Wanted is the biaxial strain in the (11-20) plane at which the density of Co6WMo (P-6m2) comes to 11.344 g/cm³, give or take 0.020 g/cm³. The answer comes from calculations with PET-OMat-S in UPET 0.3.1. Runs are possible only at -0.8, 0, +0.8 and +1.6 %.

The search starts at -0.8 %. The result is 11.574 g/cm³.

So far the value is too high. It is known that stretching a crystal usually lowers its density. This points to 0 % as the next setting. The result is 11.454 g/cm³.

A linear estimate from the last two runs puts the target at about +0.73 %. The closest setting on offer is +0.8 %. It gives 11.333 g/cm³.

This is within the tolerance. The search ends.